# Which of the crystals that contain hafnium has the wanted formation energy: work so far

We are looking for a crystal among 10 crystals that contain hafnium whose formation energy is -0.78 eV/atom, to within 0.09 eV/atom. Each candidate is calculated with PBEsol in VASP 6.6.1, one after the other.

We start from the mean nearest-neighbour distance of each candidate, which earlier calculations provide:

| candidate | structure | mean nearest-neighbour distance (Å) |
|---|---|---|
| BaHfFeO4 | I4mm | 2.0534 |
| SrHfTi2O6 | R32 | 2.0097 |
| HfVMoC2 | R3m | 2.1139 |
| HfTiTaN3 | P-3m1 | 2.1715 |
| HfTaC2 | P-3m1 | 2.2861 |
| Hf4TiC5 | R-3m | 2.2673 |
| ZrHf2Ti2N5 | Imm2 | 2.1665 |
| ZrHfTi2N4 | Pmmm | 2.1819 |
| Hf2TiRuO8 | C222 | 1.9818 |
| HfCuGe | I4/mmm | 2.5864 |

For crystals that contain hafnium, previous results suggest that the mean nearest-neighbour distance and the formation energy tend to rise together: a larger mean nearest-neighbour distance mostly means a higher formation energy. The search makes use of this.

The search begins with BaHfFeO4, with a formation energy of -2.48 eV/atom. The result is below the target, which points to a crystal with a larger mean nearest-neighbour distance. Next is Hf4TiC5 (2.2673 Å), giving -0.98 eV/atom. From a linear estimate through the last two points, the target corresponds to a mean nearest-neighbour distance near 2.2958 Å. The closest candidate left is HfTaC2, at 2.2861 Å, which yields -0.41 eV/atom. The search has ended without a match. Taken together, the results so far and the rule that guided the search place the wanted crystal at mean nearest-neighbour distance between 2.2673 Å and 2.2861 Å, but none of the untried candidates falls in that range. The nearest result came from Hf4TiC5, at -0.98 eV/atom.